This entry records the search for the shear strain between [001] and [100] at which the mean nearest-neighbour distance of Si7Ge8Sn (P-4m2) reaches 2.404 Å, within 0.001 Å. Each run is a PBEsol calculation performed in VASP. Calculations are available only at the following settings: 0, +1.5, +3 and +4.5 %.

The search begins at 0 %, where the result is 2.417 Å.

At the extreme setting used first, the value was too high. This leaves only the settings on one side to be tried. The run at +1.5 % gives 2.410 Å.

From the last two runs, a linear estimate puts the target at about +2.8 %. Of the settings available, +3 % lies closest, and there the result is 2.404 Å.

With this result inside the tolerance, the search is complete after three runs.